For Sr2Ti3PbO9 (P4/mmm) we are looking for the biaxial strain in the (001) plane that gives a minimum direct gap of 2.43 eV, with a tolerance of 0.01 eV. The calculations use r2SCAN in VASP. The list of possible settings is short: -1, -0.5, 0, +0.5 and +1 %. Nothing outside that list can be run.

At 0 %, our first calculation comes out at 2.52 eV.

The result is too high, and we need a second point to know which way to move. At -1 % we get 2.44 eV.

This is close enough to 2.43 eV, and we can stop after two runs.